The question addressed here is which of 13 crystals that contain titanium reaches an elastic constant C33 of 153.78 GPa, allowing a deviation of 20.00 GPa. Candidates were calculated singly with PBEsol in the unnamed code. Earlier calculations provide the formation energy for every candidate, as given in the following table.

| candidate | formation energy (eV/atom) |
|---|---|
| TiW4 (R-3m) | −0.11 |
| Ti4Al3CoCu8 (P4/mmm) | −0.13 |
| TiIr2W (P4/mmm) | −0.53 |
| Ti3GaN2 (P6_3/mmc) | −1.53 |
| ZrHfTiN3 (I4mm) | −1.88 |
| Ti6Ta (I4/mmm) | 0.09 |
| TiCu2Ag (I-4m2) | 0.04 |
| TiMoSi (P3m1) | −0.10 |
| TiNbN2 (P4/nmm) | −1.54 |
| TiW2 (CdI2 type) | −0.08 |
| TiMoN (I-4m2) | −0.95 |
| Ti3CrN4 (P-6m2) | −1.34 |
| TiMoC2 (P4/mmm) | −0.51 |

Within crystals that contain titanium, the formation energy and the elastic constant C33 have mostly moved in opposite directions in earlier results, those with a higher formation energy having a lower elastic constant C33. The next candidate is chosen accordingly.

The first candidate is TiNbN2, whose elastic constant C33 comes out as 676.60 GPa.

To lower the result, a candidate with a higher formation energy is needed. Ti6Ta, at 0.09 eV/atom, gives 153.25 GPa.

The result falls within the tolerance, so this crystal is the one that was looked for, and the search ends after two runs.